Here we search for the biaxial strain in the (110) plane that gives Ru2SiGe (P4/mmm) a strain normal to the plane of −1.0 %, within 0.2 %. Each run is a calculation with PBE in CP2K. One practical point before we go on: calculations can be done only at -2, -1, +1 and +2 %.

Our first run is at +2 %. It gives −2.0 %. So far the value is too low. Here some physics helps: a crystal that is stretched in a plane usually gets thinner across it. Following that, we try +1 % and get −1.0 %. We have hit the target of −1.0 % closely enough, so no more runs are needed. In total the search took two runs.